My goal was to find, among 10 crystals of space group Immm, one whose density comes to 3.00 g/cm³ within 0.50 g/cm³. I ran MACE-MPA-0 calculations in MACE 0.3.16 for one candidate at a time. I already had the mean atomic mass for all of them:

```
candidate  mean atomic mass (u)
ReW3                      184.4
Ca2MgO3                    25.4
Ge5SeS4                    57.0
Rh2Ir                     132.7
Y2Sc3N5                    38.3
RbO                        50.7
ZrIn2N3                    60.5
CrGaF5                     31.0
TiNbSi2                    49.2
Lu2TaNbO8                  62.6
```

I chose with one rule in mind: for crystals of space group Immm, earlier results show the mean atomic mass and the density mostly rise together, so a higher mean atomic mass points to a higher density.

For Ge5SeS4, my first calculation, I got 4.56 g/cm³. That was too high. I tried Y2Sc3N5 next, with a mean atomic mass of 38.3 u, which is lower, and found 4.93 g/cm³. Y2Sc3N5 moved the result away from the target despite its mean atomic mass, which shows that mean atomic mass isn't the whole story. The search went on from there. To bring the value down, Ca2MgO3 (mean atomic mass 25.4 u, so lower) is tried: 3.32 g/cm³. So this is the crystal I was looking for, and I stopped after three runs.